The question is at which shear strain between [0001] and [1-100] the mean nearest-neighbour distance of Ga6AsP5 (P3m1) reaches 2.3678 Å. A tolerance of 0.0007 Å is allowed. Calculations with PET-MAD-S 1.6 in UPET answer it. The search is limited to the settings 0, +2.25, +4.5 and +6.75 %.

The search begins at 0 %. This gives 2.3699 Å. An extreme setting was tried first. The value there is too high. Only one direction is left open. Setting +4.5 % is run next. It yields 2.3618 Å. The results at 0 % and +4.5 % bracket the target. We try +2.25 %, which lies in between. The value is 2.3662 Å. The target 2.3678 Å lies between the results for 0 % and +2.25 %. No setting exists between these two. Neither result is within the tolerance. The best available is +2.25 %, giving 2.3662 Å. A line through both results meets the target at roughly +1.3 %.